We looked for the biaxial strain in the (001) plane that brings the mean nearest-neighbour distance of ZnSiN2 (Pna2_1) to 1.8150 Å (tolerance 0.0009 Å), calculating with PBEsol in GPAW. We can carry out calculations at -0.5, 0, +0.5 and +1 %, and at no other settings.

A first calculation at 0 % yields 1.8177 Å. The value so far is too high. Since stretching a crystal usually moves its atoms apart, the next run uses -0.5 %, which gives 1.8133 Å. 1.8150 Å falls between the results for -0.5 % and 0 %, two adjacent settings, but neither result is within the tolerance, so no setting qualifies. The best is -0.5 %, with 1.8133 Å. A straight line between them meets the target at roughly -0.31 %.